The task is to find, among 14 crystals that contain caesium, one with a band gap of 4.2 eV, within 0.2 eV. Candidates are calculated one by one with HSE06@PBE in GPAW. Before these calculations, the structures were relaxed with LDA.

For each candidate the mean atomic mass is available in advance:

| candidate | mean atomic mass (u) |
|---|---|
| Cs2SnPbI6 (P4/m) | 135.3 |
| CsGe3P3 (Pmc2_1) | 63.4 |
| Cs5KCl6 (C2/m) | 76.4 |
| CsPb2I5 (I4/mcm) | 147.7 |
| Cs4WSeO6 (P3) | 74.2 |
| CsAsF6 (R-3) | 40.2 |
| Cs2Pb2Br3Cl3 (Cm) | 102.6 |
| Cs2ZnS2 (Ibam) | 79.1 |
| Cs3KCl4 (Im-3m) | 72.5 |
| CsKCl2 (P4/mmm) | 60.7 |
| Cs2InTlF6 (Fm-3m) | 69.9 |
| CsPbCl3 (Pnma) | 89.3 |
| Cs5SeCl3 (P-62m) | 94.4 |
| Cs2CdSe2O6 (R-3m) | 57.5 |

Among crystals that contain caesium, earlier results link the two properties. When the mean atomic mass is higher, the band gap is mostly smaller. The choice follows this.

The search begins with Cs2SnPbI6, whose band gap is 1.0 eV. The result is below the target. So the next pick is CsPbCl3, with a lower mean atomic mass of 89.3 u. It gives 4.1 eV. The tolerance is met, so this is the crystal we wanted.